We look for a crystal with a change in volume per atom of −0.8 %, within 0.1 %, among 13 point defects in crystals that contain selenium. Each candidate is calculated separately with rVV10, using the unnamed code.

The distance to the site's neighbours of each candidate is already known from earlier calculations and is listed in the table below.

```
candidate	crystal structure	defect	mean distance to neighbours (Å)
Ge2SnPbSe4	Pm	12.5% Cl, +2.25% biaxial strain in the (001) plane	2.857
Mo4Te5Se3	Pm	W-doped, cell of 24 atoms	2.802
BiSbTeSe2	R3m	I-doped, cell of 35 atoms	3.398
In2SeS	P6_3mc	N-doped, cell of 32 atoms	2.194
Ta2MoTe2Se4	P3m1	Cl-doped, cell of 36 atoms	2.508
HfSe2	CdI2 type	Pt-doped, cell of 27 atoms	2.619
WMo3Te6Se2	P3m1	11.1% Al	2.794
NbSe2	P6_3/mmc	Ta-doped, cell of 24 atoms	2.628
Bi2Se3	R-3m	Ca-doped, cell of 35 atoms	2.986
GaSe	P-6m2	Li-doped, cell of 32 atoms	2.487
Sb4Te3Se3	C2/m	Pb-doped, cell of 30 atoms	3.179
Mo2Te2SeS	Cm	25% In	2.822
Ge7SnSe8	Cm	Bi-doped, cell of 32 atoms	2.865
```

Previous work on point defects in crystals that contain selenium indicates that a larger distance to the site's neighbours usually accompanies a larger change in volume per atom. This relation helps decide which candidate to try next.

We begin with Ge2SnPbSe4 with 12.5% Cl, for which the calculation gives −1.4 %.

To raise the value toward the target, we move to a larger distance to the site's neighbours with Ca-doped Bi2Se3, whose distance to the site's neighbours is 2.986 Å. Its result is −0.7 %.

With a result of −0.7 %, Ca-doped Bi2Se3 meets the target of −0.8 %. The search took two runs.